Determination of the pressure at which Pd (fcc) attains a target Fermi velocity

The question addressed was at which pressure the Fermi velocity of Pd (fcc) attains 3.084 ×10⁵ m/s, within 0.006 ×10⁵ m/s. It was answered by PBEsol calculations performed with GPAW. Only the settings 0, 2.5, 5 and 7.5 GPa can be used for the runs.

A first calculation was made at 0 GPa, yielding 2.955 ×10⁵ m/s.
A value below the target was obtained in the first run, which used a setting at one end of the range. The search is therefore continued on the one remaining side, with 5 GPa. The result is 3.040 ×10⁵ m/s.
The last two results, joined by a straight line, place the target at about 7.6 GPa. At 7.5 GPa, the nearest setting available, 3.080 ×10⁵ m/s was obtained.
The tolerance is met, and the search is concluded with three runs in total.

A record of the runs, in the order in which they were made, is given below.

| pressure (GPa) | mean Fermi velocity (×10⁵ m/s) |
|---|---|
| 0 | 2.955 |
| 5 | 3.040 |
| 7.5 | 3.080 |